Protocol: selecting one of the crystals with the rock-salt structure by its density

The question is which of 9 crystals with the rock-salt structure has a density of 7.665 g/cm³, within 0.300 g/cm³. I calculate the density for one candidate at a time with revPBE in SIESTA. The mean atomic mass is already known for each candidate:

| candidate | mean atomic mass (u) |
|---|---|
| HfN | 96.25 |
| NbC | 52.46 |
| ZrC | 51.62 |
| InN | 64.41 |
| TaC | 96.48 |
| ScN | 29.48 |
| TiN | 30.94 |
| LaP | 84.94 |
| TiC | 29.94 |

Earlier results for crystals with the rock-salt structure show that those with a higher mean atomic mass mostly have a higher density. I use this to guide the choice of the next candidate.

For the first candidate, TiN, the result is 5.261 g/cm³.

With the result below the target, I go to a higher mean atomic mass and calculate ZrC (51.62 u). It gives 6.488 g/cm³.

Drawing a straight line through the last two results gives a mean atomic mass of about 71.46 u for the target. Of those left, InN is closest, at 64.41 u. The result is 7.923 g/cm³.

This is the crystal sought. The search is complete.